### Which biaxial strain in the (0001) plane gives MnS (R-3m) the strain normal to the plane we want?

At which biaxial strain in the (0001) plane does the strain normal to the plane of MnS (R-3m) reach -0.587 %, within 0.100 %? I answer this with SevenNet-0 calculations in SevenNet 0.13.0. Keep in mind that the calculations cover just -1.6, -0.8, +0.8 and +1.6 %. Values in between were not computed.

The first calculation is at -0.8 %. It gives 0.605 %. The current result is too high. I use the fact that a crystal that is stretched in a plane usually gets thinner across it to choose the side, and run +0.8 %. The result is -0.595 %. That is close enough to -0.587 %, and the search ends. If I interpolate between the runs, I expect exactly -0.587 % at about +0.789 %.